The maximum zone-centre phonon frequency without LO shift of crystals with the zinc-blende structure and the search for a target value

Among 17 crystals with the zinc-blende structure, we look for one whose maximum zone-centre phonon frequency without LO shift comes to 321.9 cm⁻¹, with a tolerance of 10.0 cm⁻¹. We compute the maximum zone-centre phonon frequency without LO shift candidate by candidate, using CHGNet 0.3.0 in the chgnet package. Earlier calculations give the volume per atom of each candidate, as listed below.

| candidate | volume per atom (Å³) |
|---|---|
| AlAs | 23.565 |
| BAs | 14.230 |
| NbGe | 25.459 |
| TiGe | 25.945 |
| CdO | 17.132 |
| InP | 26.431 |
| BN | 5.941 |
| PtGe | 22.487 |
| ZnO | 12.406 |
| GePb | 34.125 |
| ZnSe | 23.672 |
| InAs | 29.602 |
| HfGe | 28.791 |
| TaGe | 25.920 |
| BP | 11.706 |
| GeSn | 30.433 |
| ZnTe | 29.670 |

Among crystals with the zinc-blende structure, a larger volume per atom mostly goes with a lower maximum zone-centre phonon frequency without LO shift, according to earlier results. This guides which candidate I pick next. The first candidate is BAs, and its maximum zone-centre phonon frequency without LO shift is 477.5 cm⁻¹. To bring the result down, we look for a crystal with a larger volume per atom. PtGe, at 22.487 Å³, gives 160.1 cm⁻¹. From a linear estimate based on the last two results, we expect the target near a volume per atom of 18.278 Å³. The nearest remaining candidate is CdO, at 17.132 Å³, which yields 316.0 cm⁻¹. That is close enough to 321.9 cm⁻¹, and the search ends with this crystal.